## Adjusting the biaxial strain in the (100) plane to set the volume per atom of Cd4TeSe3 (Cm)

Using Stillinger-Weber in LAMMPS, we look for the biaxial strain in the (100) plane at which the volume per atom of Cd4TeSe3 (Cm) equals 30.100 Å³ to within 0.070 Å³. For this question the available settings are -1.2, 0, +1.2 and +2.4 %. Intermediate values cannot be run.

The search begins at 0 %, with a result of 29.176 Å³.

The result so far is too low, and stretching a crystal usually gives it more volume. On that basis the search continues with +2.4 %, which returns 30.134 Å³. This meets the target of 30.100 Å³ within the tolerance, so no further runs are needed.